One of 9 sheets that contain iodine is to be found whose band gap is 0.94 eV, to within 0.04 eV. PBEsol calculations in GPAW treat one candidate at a time.

Earlier calculations give the mean nearest-neighbour distance of each candidate:

```
candidate     mean nearest-neighbour distance (Å)
ZrIN                                       2.4404
PdPtAsI                                    2.5428
Na2ReIBr5                                  2.6237
Na2ReI4Br2                                 2.7045
TiIN                                       2.2688
Zr2Hf2P4I3Cl                               2.6322
YCI                                        2.2384
ZnCdI4                                     2.8587
GeSnPI                                     2.6271
```

Since earlier results for sheets that contain iodine mostly pair a larger mean nearest-neighbour distance with a larger band gap, the search is guided by the mean nearest-neighbour distance. The first candidate is Zr2Hf2P4I3Cl. Its band gap comes out as 1.09 eV. The result is above the target. A smaller mean nearest-neighbour distance is needed, so Na2ReIBr5 (2.6237 Å) comes next and gives 1.00 eV. The value exceeds the target, so the choice moves to a smaller mean nearest-neighbour distance. PdPtAsI (2.5428 Å) gives 0.00 eV. After three runs, the search ends without a match. The results so far and the rule that guided the search put the wanted mean nearest-neighbour distance between 2.5428 Å and 2.6237 Å, but no untried candidate falls in that range. The closest result was that of Na2ReIBr5, at 1.00 eV.